Among 12 crystals of space group Pnma, a crystal is sought whose minimum direct gap equals 7.27 eV, within 0.20 eV. Each candidate is calculated in turn with r2SCAN+rVV10 in the unnamed plane-wave code. Each candidate's mean nearest-neighbour distance, from earlier calculations, appears in the table below.

\begin{tabular}{lr}
\hline
candidate & mean nearest-neighbour distance (Å) \\
\hline
Sb2Se3 & 2.6446 \\
CuSbS2 & 2.3217 \\
MoO3 & 1.7552 \\
SnO & 2.1134 \\
CO2 & 1.1609 \\
Ga2Se3 & 2.3966 \\
AsPO4 & 1.5789 \\
HfO2 & 2.1343 \\
GeTe & 2.8346 \\
SnTeO4 & 1.8835 \\
Sr3SiO & 2.6712 \\
GeSe & 2.5560 \\
\hline
\end{tabular}

Guided by earlier results for crystals of space group Pnma, in which a larger mean nearest-neighbour distance mostly came with a smaller minimum direct gap, the search picks its candidates accordingly.

1. As a starting point, Sb2Se3 is calculated, giving a minimum direct gap of 1.12 eV.
2. Too low a result leads to CO2, a candidate with a smaller mean nearest-neighbour distance (1.1609 Å). The calculation gives 7.34 eV.

Since its value falls within the tolerance, this crystal is the one sought.